This search looks for the biaxial strain in the (001) plane that brings the minimum direct gap of AlGa2As3 (I-4m2) to 0.51 eV, to within 0.02 eV, using PBE calculations in Quantum ESPRESSO. Calculations can be performed at 0, +1, +2 and +3 % only.

Starting at 0 %, the run returns 0.64 eV.
With the first run at an end of the range and its value too high, only one direction is left to explore. The workflow continues with +1 %: 0.50 eV.
The result matches the target 0.51 eV within the tolerance, so no further runs are needed.
Between the runs, interpolation gives about +0.93 % for exactly 0.51 eV.